## Finding a crystal with a given density among crystals that contain nickel

The task is to find, among 13 crystals that contain nickel, one whose density equals 8.4 g/cm³ within 0.2 g/cm³. Calculations with EAM in LAMMPS are done one candidate at a time.

For every candidate, the mean atomic mass is already known. The table lists it.

| candidate | mean atomic mass (u) |
|---|---|
| Ta2Ni (antifluorite) | 140.2 |
| NiCu2Ag (I-4m2) | 73.4 |
| Ni3Au5 (P4mm) | 145.1 |
| CoNi5Pt2 (Immm) | 92.8 |
| Fe3CoNiPt (P3m1) | 80.0 |
| Co3Ni (P-6m2) | 58.9 |
| Fe4Co2NiPd (Pmma) | 63.3 |
| FeCo2NiPd4 (Pm) | 82.3 |
| Fe5Co4Ni (P4/mmm) | 57.4 |
| Co2Ni3Cu (C2/m) | 59.6 |
| Fe2Co2NiPt (Amm2) | 80.6 |
| Fe3CoNi3 (Imm2) | 57.5 |
| ZrNi (CsCl type) | 75.0 |

The choice is guided by a trend. For crystals that contain nickel, those with a higher mean atomic mass mostly show a higher density.

1. The first candidate is NiCu2Ag. Its density comes out as 9.2 g/cm³.
2. This is too high. The next candidate should have a lower mean atomic mass. We take Fe4Co2NiPd, with a mean atomic mass of 63.3 u. It gives 8.8 g/cm³.
3. The result lies above the target. We therefore turn to a crystal with a lower mean atomic mass: Co2Ni3Cu, at 59.6 u. Its value is 8.9 g/cm³.
4. The rule of thumb fails for Co2Ni3Cu. Its result lies further from the target. So the mean atomic mass is only a partial guide, and the search continues. As the result exceeds the target, the next candidate has a lower mean atomic mass. This is Fe5Co4Ni, at 57.4 u, which gives 8.4 g/cm³.

This crystal meets the requirement, and the search ends.